**Tuning the minimum direct gap of GaInS3 (Cmc2_1) by biaxial strain in the (010) plane**

Task: find the biaxial strain in the (010) plane at which the minimum direct gap of GaInS3 (Cmc2_1) reaches 2.54 eV, within 0.02 eV. Calculations with MS-B86bl in VASP answer this. Geometries were taken from r2SCAN+D3(BJ) relaxations done before these calculations. The available settings are -1.5, -0.75, 0, +0.75 and +1.5 %, and nothing in between can be run.

At 0 %, the first result is 2.35 eV. That is too low. One run cannot show which way to go, so a second one follows at +0.75 %. It gives 2.21 eV.

The last two results, joined by a straight line, point to about -1.02 %. At -0.75 %, the closest setting, the value is 2.48 eV. The last step went the right way but not far enough. Next comes -1.5 %, further on. It gives 2.53 eV. That is within the tolerance of the target, so the search ends.